The task is to find which of 13 crystals that contain arsenic has a Young's modulus of 94 GPa, within 4 GPa. Single-candidate runs with LAK in VASP are used. Earlier calculations give the following values of the volume per atom for the candidates.

<table>
<tr><th>candidate</th><th>volume per atom (Å³)</th></tr>
<tr><td>Al2InAsP2 (P3m1)</td><td>23.552</td></tr>
<tr><td>K2Ca2BiAs (P4mm)</td><td>37.467</td></tr>
<tr><td>AlAs (wurtzite)</td><td>23.556</td></tr>
<tr><td>Al4AsP3 (P-43m)</td><td>21.415</td></tr>
<tr><td>AlInAs2 (P-4m2)</td><td>26.513</td></tr>
<tr><td>Mg3As2 (P-3m1)</td><td>21.387</td></tr>
<tr><td>BAs (zinc blende)</td><td>14.082</td></tr>
<tr><td>Al3Sb2As (P3m1)</td><td>28.297</td></tr>
<tr><td>InAs (zinc blende)</td><td>29.990</td></tr>
<tr><td>GaAs (zinc blende)</td><td>23.855</td></tr>
<tr><td>Al4As3P (P-43m)</td><td>22.805</td></tr>
<tr><td>Ca3SbAs (Pmm2)</td><td>37.144</td></tr>
<tr><td>Al3As2P (I-4m2)</td><td>22.569</td></tr>
</table>

Earlier results for crystals that contain arsenic show that those with a larger volume per atom mostly have a lower Young's modulus. This guides the choice of candidates. The first candidate is BAs. Its Young's modulus comes out as 312 GPa. The result is too high. Ca3SbAs, with a larger volume per atom of 37.144 Å³, follows and gives 42 GPa. A straight line through the previous two results gives a volume per atom of about 32.702 Å³ for the target. Next is InAs (29.990 Å³), the nearest remaining, with 68 GPa. Linear estimate from the last two points: target at a volume per atom of about 22.836 Å³. Closest remaining candidate: Al4As3P, at 22.805 Å³. Result: 124 GPa. By a linear estimate, the target corresponds to a volume per atom of roughly 26.654 Å³. Of those left, AlInAs2, at 26.513 Å³, is the closest and yields 94 GPa. This crystal satisfies the tolerance for the target value 94 GPa, which ends the search after five runs.